Search for a target maximum gap near the Fermi level among tungsten-doped crystals

The aim is to identify, among 8 tungsten-doped crystals, a crystal whose maximum gap near the Fermi level is 1.508 eV to within 0.070 eV. Candidates are calculated one after another with PBEsol using the unnamed plane-wave code.

For reference, the distances to the site's neighbours of the candidates, taken from earlier calculations, are as follows.

| candidate | crystal structure | defect | mean distance to neighbours (Å) |
|---|---|---|---|
| YVO4 | I4_1/a | W-doped, cell of 24 atoms | 1.80 |
| ZnS | P6_3mc | W-doped, cell of 48 atoms | 2.31 |
| ZrO2 | P2_1/c | W-doped, cell of 24 atoms | 2.09 |
| ZnTe | zinc blende | W-doped, cell of 32 atoms | 2.60 |
| SiN2 | Pa-3 | W-doped, cell of 48 atoms | 2.03 |
| LaVO4 | I4_1/amd | W-doped, cell of 36 atoms | 1.78 |
| KLi4NbO5 | P-1 | W-doped, cell of 44 atoms | 1.96 |
| TaNbO5 | Amm2 | W-doped, +2.4% biaxial strain in the (001) plane, cell of 28 atoms | 1.95 |

The search draws on a tendency seen in earlier results for tungsten-doped crystals, where those with a larger distance to the site's neighbours mostly have a smaller maximum gap near the Fermi level.

1. The search starts with W-doped KLi4NbO5, which gives 3.558 eV.
2. To bring the result down, a crystal with a larger distance to the site's neighbours is chosen, namely W-doped ZnTe at 2.60 Å, and it yields 1.095 eV.
3. Since the result is below target, W-doped ZnS is chosen for its smaller distance to the site's neighbours of 2.31 Å. It gives 1.474 eV.

This crystal is the one that was sought, and the search ends here.